Among 8 crystals that contain nitrogen, we look for a band gap of 4.930 eV, allowing 0.100 eV. Candidates are calculated one after another with B3PW91 in PySCF. We used structures previously relaxed at the PBEsol level.

The table below gives the known mean atomic mass of every candidate.

| candidate | structure | mean atomic mass (u) |
|---|---|---|
| InN | wurtzite | 64.41 |
| CsTiCuN2 | P-4m2 | 54.47 |
| Li2CN2 | I4/mmm | 10.78 |
| KTiCuN2 | P-4m2 | 35.70 |
| RbTiCuN2 | P-4m2 | 44.98 |
| Li2SiN2 | I4/mmm | 14.00 |
| B2PN | P3m1 | 16.65 |
| InAlN2 | P3m1 | 42.45 |

We are guided by a trend from earlier results for crystals that contain nitrogen: a higher mean atomic mass mostly comes with a smaller band gap. Our first calculation, for Li2CN2, yields 5.506 eV. The value is above the target. The next candidate should have a higher mean atomic mass. B2PN has 16.65 u, and it gives 1.610 eV. A straight line through the last two results puts the target at a mean atomic mass of about 11.65 u. The closest remaining candidate is Li2SiN2 (14.00 u), which gives 2.199 eV. No crystal matching the target of 4.930 eV was found. Following the search rule, the results point to a mean atomic mass between 10.78 u and 14.00 u, yet no untried candidate lies in that interval. The closest result was for Li2CN2, at 5.506 eV.